## Tuning the minimum direct gap of LiNbO3 (Pna2_1) through the biaxial strain in the (001) plane

Which biaxial strain in the (001) plane brings the minimum direct gap of LiNbO3 (Pna2_1) to 5.278 eV, give or take 0.020 eV? Runs with HSE06@PBE in GPAW settle it. These calculations start from structures that had already been relaxed with PBEsol. The available runs cover -1.2, 0, +1.2 and +2.4 % and nothing in between.

We start at +2.4 % and obtain 4.832 eV. With the first run at an extreme setting already falling short, the search can move in one direction only. It continues with +1.2 % and obtains 5.053 eV. A linear estimate based on the last two runs lands at about 0.0 %, so the next run uses 0 %, the nearest available setting. It gives 5.158 eV. A straight line through the last two runs reaches the target at about −1.4 %. The nearest available setting is −1.2 %, which gives 5.273 eV. The value meets the target of 5.278 eV within the tolerance. The search is complete after four runs.